Out of 11 crystals of space group Imm2, I wanted one whose minimum direct gap came to 1.192 eV within 0.050 eV. I ran PBE calculations in FLEUR, one candidate after another. All structures had been relaxed with PBEsol first, and the calculations here were done on those. Each candidate's mean atomic mass was known in advance and is given here.

| candidate | mean atomic mass (u) |
|---|---|
| SiGe | 50.4 |
| Ga3As2P | 65.0 |
| AlGaInP3 | 50.7 |
| AlGaInN3 | 42.3 |
| ZnCdHgTe3 | 126.9 |
| ZnCdHgSe3 | 102.5 |
| Cd2HgS3 | 86.9 |
| ZnCdHgS3 | 79.1 |
| AlGaInAs3 | 72.7 |
| AlGa2As3 | 65.2 |
| YScInN3 | 48.5 |

In earlier results for crystals of space group Imm2, the minimum direct gap was mostly smaller when the mean atomic mass was higher, which I used to pick the next candidate. The search began with Ga3As2P, for which I got 0.913 eV. The result fell short, so the next pick was SiGe, which has a lower mean atomic mass (50.4 u). That gave 0.461 eV. The step to SiGe led away from the target, against expectation, so the mean atomic mass did not tell the whole story. The search continued. Since the value was too low, I went for AlGaInN3, with a lower mean atomic mass of 42.3 u. It came out at 1.211 eV. With this crystal inside the tolerance, the search was complete after three runs.